## Which strain along [1-100] under uniaxial stress gives YGaIn2O6 (R3) the wanted transverse strain

This search finds the strain along [1-100] under uniaxial stress that gives YGaIn2O6 (R3) a transverse strain of 0.80 %, within 0.07 %. Each run is a PET-OMat-S+D3(BJ) calculation in UPET. Only the settings -2, -1, +1 and +2 % can be computed.

At -1 %, the first run yields 0.38 %. The value so far is too low. Since a crystal that is stretched in one direction usually shrinks across it, the next run uses -2 %, which gives 0.76 %. That result meets the target of 0.80 % within the tolerance. The search stops after two runs.